Which of 11 crystals of space group Cm has a band gap of 1.172 eV, to within 0.100 eV? The band gap is calculated for one candidate after another with r2SCAN in the unnamed plane-wave code. All structures come from an earlier relaxation with PBE. For all candidates the mean atomic mass is known in advance, as the table shows.

| candidate | mean atomic mass (u) |
|---|---|
| LaTa2AlS8 | 65.36 |
| TaBi2PO8 | 63.16 |
| TaNb3W4Mo4 | 131.57 |
| Ti4SN4O | 29.56 |
| Pd5Pt3Si8 | 83.88 |
| ScAlN2 | 24.99 |
| Ge2Sn2C | 78.94 |
| MgZnAl3InO8 | 29.53 |
| Na2Au2GePb | 119.96 |
| ZnCd3Se2S2 | 78.08 |
| Zn7HgSe2S6 | 63.03 |

Guiding the choice is a rule from earlier results for crystals of space group Cm: as mean atomic mass rises, band gap mostly falls.

1. The search begins with TaBi2PO8, which gives 3.187 eV.
2. Too high. Next is Na2Au2GePb, whose mean atomic mass of 119.96 u is higher, with a result of 0.000 eV.
3. Too low. Next is Pd5Pt3Si8, whose mean atomic mass of 83.88 u is lower, with a result of 0.000 eV.
4. Since the result is too low, LaTa2AlS8 is chosen next for its lower mean atomic mass of 65.36 u, and it gives 1.196 eV.

With this result the crystal that was looked for has been found.